Which biaxial strain in the (0001) plane gives WMo3Te6Se2 (P3m1) the required mean nearest-neighbour distance

r2SCAN+rVV10 calculations in VASP locate the biaxial strain in the (0001) plane that gives WMo3Te6Se2 (P3m1) a mean nearest-neighbour distance of 2.6688 Å, within 0.0020 Å. We can run calculations only at -2.4, -1.2, 0, +1.2 and +2.4 %.

At -2.4 %, the first run yields 2.6498 Å. The current result is too low, and stretching a crystal usually moves its atoms apart. The search therefore tries -1.2 % next and obtains 2.6571 Å. A linear estimate from the last two results points to roughly +0.7 %, so the next run goes to +1.2 %, the closest available setting, and returns 2.6737 Å. From the last two runs, a linear estimate gives about +0.5 %. The closest setting is 0 %, and it gives 2.6651 Å. The search ends without a match. Settings 0 % and +1.2 % are neighbours and bracket the target of 2.6688 Å, yet both results fall outside the tolerance. Setting 0 % comes closest with 2.6651 Å. Linear interpolation between the two places the target at about +0.5 %.

The runs described above appear below in chronological order.

```
strain (%),mean nearest-neighbour distance (Å)
-2.4,2.6498
-1.2,2.6571
1.2,2.6737
0,2.6651
```